The minimum direct gap we want: a search through crystals that contain phosphorus

You want to know which of 8 crystals that contain phosphorus comes to a minimum direct gap of 1.15 eV, give or take 0.10 eV. I work through them one at a time with optPBE-vdW in VASP.

From earlier calculations, the candidates have the following values of volume per atom.

```
candidate         volume per atom (Å³)
BP (zinc blende)                  11.9
Al3SbAsP (Cm)                     24.8
SiBPN4 (R3)                       12.0
Zn2GaPN4 (I-4)                    11.0
ZnAlPSe (R3m)                     22.3
Al5InP6 (C222)                    21.8
B3SbAsP (Cm)                      14.7
ZnInPTe (R3m)                     28.3
```

Earlier results for crystals that contain phosphorus show that those with a larger volume per atom mostly have a smaller minimum direct gap, and I use that to guide the choice. For SiBPN4, the first candidate, the minimum direct gap comes out at 4.62 eV. Too high, so I move to a larger volume per atom. ZnInPTe has 28.3 Å³ and comes out at 0.24 eV. The linear estimate from the last two results points to a volume per atom of about 24.9 Å³. Al3SbAsP is nearest among those left, with 24.8 Å³, and comes out at 1.06 eV. This lies within the tolerance, so the search ends with this crystal after three runs.